Among 14 crystals of space group Cmmm that contain oxygen, one with a volume per atom of 10.2 Å³, within 0.2 Å³, is sought. Each candidate gets its own PET-MAD-S 1.6 calculation in UPET 0.3.1.

Candidates with their known mean atomic mass:

```
candidate,mean atomic mass (u)
GeTeO4,44
NbBiO4,61
WGeO4,53
TiTeO4,40
TaVO5,45
NbRuW2O8,57
ZrSiO4,31
La2YTaO7,60
Hf2GeSnO8,56
W2TeO9,53
Si3SnO8,28
TiSiO4,23
ZrGeO4,38
Hf3WO8,71
```

The choice follows earlier results for crystals of space group Cmmm that contain oxygen: those with a higher mean atomic mass mostly have a larger volume per atom as well. The search begins with La2YTaO7, whose volume per atom is 14.7 Å³. The value lies above the target. A lower mean atomic mass is called for, and ZrSiO4, at 31 u, gives 10.3 Å³. Found after two runs: this crystal is within the tolerance of the target value.